For Hf2Pd (I4/mmm), we search for the biaxial strain in the (001) plane that brings the strain normal to the plane to 1.514 %, accepting any result within 0.100 %. All runs use SevenNet-0 in SevenNet. Runs are available at -1, -0.5, +0.5 and +1 % and at no other settings.

The search opens with a run at +0.5 %, which gives -0.716 %. The value obtained so far is too low. Since a crystal that is stretched in a plane usually gets thinner across it, the next run uses -0.5 %, which gives 0.756 %. The linear estimate from the last two runs is about -1.01 %. The nearest setting we can use is -1 %, and it gives 1.546 %. With this result inside the tolerance, we stop after three runs.